The question is which of 13 films that contain cobalt has a density of states near the Fermi level of 0.31 states/eV per atom, within 0.04 states/eV per atom. I answer it by calculating the candidates one after another with r2SCAN in the unnamed code. Before choosing, I collected the mean nearest-neighbour distance of each candidate from earlier calculations, as shown in the following table.

| candidate | crystal structure | film | mean nearest-neighbour distance (Å) |
|---|---|---|---|
| CoNi2IrSi4(010) | – | 12 Å, Ir at the surface | 2.2690 |
| Ca5Co6Pd4Si10(100) | – | 10 Å, Pd at the surface | 2.4227 |
| TaCo3(111) | Cu3Au type | 4.1 Å | 2.4198 |
| TiAlCoIr(110) | – | 8 Å, Ti at the surface | 2.4959 |
| TiCo2Hg(110) | Heusler | 8.6 Å | 2.4213 |
| CoNiSiGe(010) | Pmc2_1 | 11.6 Å | 2.2574 |
| FeCo8Ni3(10-10) | P-31m | 11.1 Å | 2.4006 |
| Fe3Co5Pd2(110) | – | 10 Å, Pd at the surface | 2.4013 |
| CoNiSi2(100) | P2_1 | 13.2 Å | 2.2612 |
| Al2In2CoAu(11-20) | R-3m | 6.3 Å | 2.4866 |
| CoAuSi2(100) | Pmn2_1 | 5.2 Å | 2.2586 |
| Al2Co(001) | I4/mmm | 4.1 Å | 2.4913 |
| CoNiAs2(11-20) | P-3m1 | 5.4 Å | 2.2741 |

For films that contain cobalt, the density of states near the Fermi level is mostly higher where the mean nearest-neighbour distance is larger, according to earlier results. This guided my choice.

I started with FeCo8Ni3(10-10). Its density of states near the Fermi level comes out as 0.80 states/eV per atom. Since the result is too high, I moved to CoNiAs2(11-20), whose mean nearest-neighbour distance is smaller at 2.2741 Å. The result is 0.71 states/eV per atom. Above target, so the next candidate is CoNiSiGe(010), with a smaller mean nearest-neighbour distance of 2.2574 Å. It gives 0.32 states/eV per atom. This crystal is the one that matches the target of 0.31 states/eV per atom, so the search is complete.